### Screening crystals of space group Cm for a chosen value of formation energy

The task is to find which of 10 crystals of space group Cm has a formation energy of -0.53 eV/atom, within 0.10 eV/atom. The formation energy is calculated for one candidate at a time, with PBEsol in SIESTA.

What we know beforehand is the mean atomic mass of every candidate, listed here:

```
candidate     mean atomic mass (u)
Bi2Sb2Te5Se                    138
AlGaIn2SbAs3                    84
Si3Sn2C3                        45
InCuSn                          99
In6As5P                         91
Na3TaNb2O9                      39
Zn2Cd2HgSe4S                    90
YScGaN3                         41
Zr2HfTiSi8                      53
ScAl3O6                         22
```

Within crystals of space group Cm, those with a higher mean atomic mass have in earlier results mostly shown a higher formation energy, so the mean atomic mass serves as a guide when choosing among the candidates.

1. Bi2Sb2Te5Se is calculated first, and its formation energy is -0.19 eV/atom.
2. Since the result is above the target, we turn to a crystal with a lower mean atomic mass, namely InCuSn (99 u). It gives 0.02 eV/atom.
3. With InCuSn, the value moved away from the target instead of towards it, which shows that the mean atomic mass is not the only factor. We continue the search. Since the result is above the target, we turn to a crystal with a lower mean atomic mass, namely Zn2Cd2HgSe4S (90 u). It gives -0.52 eV/atom.

This is the crystal we were looking for, so the search ends here after three runs.